Which of 10 crystals that contain lead has a formation energy of -0.4057 eV/atom? A deviation of up to 0.1000 eV/atom is accepted. The formation energy is computed with PBE in VASP 6.6.1, for one crystal after another.

Earlier calculations give the volume per atom for every candidate. They are listed below.

| candidate | volume per atom (Å³) |
|---|---|
| MnPbBi (Fddd) | 24.34 |
| SiPb (wurtzite) | 30.91 |
| MgPbB4C4 (P2/m) | 11.15 |
| NaSrLaTi4PbO12 (P-42m) | 12.10 |
| YSn2Pb (P4/mmm) | 27.43 |
| In2Pb2O5 (Ima2) | 16.89 |
| Ca2Pb3Sb3 (P-4m2) | 29.37 |
| BaCu2PbO4 (Amm2) | 16.24 |
| ZrPb3F10 (Pmmm) | 14.59 |
| PbSO4 (Pmn2_1) | 15.69 |

Earlier results cover crystals that contain lead. They show that a larger volume per atom mostly comes with a higher formation energy. The workflow uses this to pick candidates. Candidate one is ZrPb3F10. It yields -2.7757 eV/atom. The value is too low. Ca2Pb3Sb3 is calculated next, because its volume per atom of 29.37 Å³ is larger. The result is -0.3671 eV/atom. The target of -0.4057 eV/atom is met by Ca2Pb3Sb3, with -0.3671 eV/atom.